### Volume per atom across crystals that contain germanium and the search for a target value

Using rev-vdW-DF2 in VASP 6.6.1, the volume per atom of 15 crystals that contain germanium is calculated one at a time until one comes to 17.2 Å³, within 0.8 Å³. Here are the candidates with their mean atomic masses, which are known in advance:

| candidate | mean atomic mass (u) |
|---|---|
| Hf2Si3GeC4 (R3m) | 56 |
| GaGeSbTe4 (R3m) | 111 |
| GeSe2 (I-42d) | 77 |
| GeBi2Sb2I2 (R-3m) | 141 |
| GeSnPI (Pmn2_1) | 87 |
| Ge2SeS (Pmn2_1) | 64 |
| La2GeI2 (R-3m) | 121 |
| GeSnO2 (P4mm) | 56 |
| Si2Ge2SnC (P3m1) | 55 |
| TiGeSnC (R3m) | 63 |
| AlGe2BiS5 (P3m1) | 60 |
| ScGeSbTe4 (Cm) | 107 |
| Mg2CdGeS4 (Cm) | 45 |
| MgGeO2 (Amm2) | 32 |
| ZnGeO2 (Pmma) | 43 |

What helps here is that, for crystals that contain germanium, earlier results show a higher mean atomic mass mostly going with a larger volume per atom. I picked candidates on that basis.

First came Ge2SeS. Its volume per atom came out at 22.2 Å³.

Too high, so the search moved to a lower mean atomic mass. The next candidate, ZnGeO2 with 43 u, gave 15.5 Å³.

A straight line through the last two results puts the target at a mean atomic mass of about 48 u. Of the candidates left, Mg2CdGeS4 comes nearest, at 45 u, and it gave 19.0 Å³.

To answer your question: we did not find a match. The rule guiding the search, together with what we have computed, puts the mean atomic mass of the wanted crystal somewhere from 43 u to 45 u. None of the candidates we have not yet tried lies in that window. The nearest result was that of ZnGeO2, with 15.5 Å³.